### A target band gap among crystals of three elements

The search covers 12 crystals of three elements and seeks a band gap of 2.615 eV, within 0.200 eV. Each step is one HSE06 calculation in VASP. The geometries come from a prior relaxation with PBE.

The mean atomic mass of each candidate is already known:

```json
[
  {"candidate": "Li2HgI4", "structure": "P-42m", "mean atomic mass (u)": 103},
  {"candidate": "ZrSiO4", "structure": "P-6m2", "mean atomic mass (u)": 31},
  {"candidate": "Al4As3P", "structure": "Pmm2", "mean atomic mass (u)": 45},
  {"candidate": "AlPO4", "structure": "P3_221", "mean atomic mass (u)": 20},
  {"candidate": "Pb4SeS3", "structure": "R-3m", "mean atomic mass (u)": 125},
  {"candidate": "Ba2TeO", "structure": "P3m1", "mean atomic mass (u)": 105},
  {"candidate": "Li4AgCl5", "structure": "I4/mmm", "mean atomic mass (u)": 31},
  {"candidate": "GaIn5N6", "structure": "P3m1", "mean atomic mass (u)": 61},
  {"candidate": "ZrSiS", "structure": "P4/nmm", "mean atomic mass (u)": 50},
  {"candidate": "RbSrCl3", "structure": "Cmcm", "mean atomic mass (u)": 56},
  {"candidate": "SrCO3", "structure": "Pnma", "mean atomic mass (u)": 30},
  {"candidate": "MgZn3S4", "structure": "P-43m", "mean atomic mass (u)": 44}
]
```

The choice uses a trend from earlier results for crystals of three elements: where the mean atomic mass is higher, the band gap is mostly smaller. RbSrCl3 is calculated first and gives 6.503 eV. Too high, so next a crystal with a higher mean atomic mass: Ba2TeO, at 105 u. It gives 2.018 eV. A straight line through the last two results puts the target at a mean atomic mass of about 98 u. Of those left, Li2HgI4 (103 u) is nearest and gives 2.610 eV. This matches the target of 2.615 eV, so this crystal is the one sought. The search ends after three runs.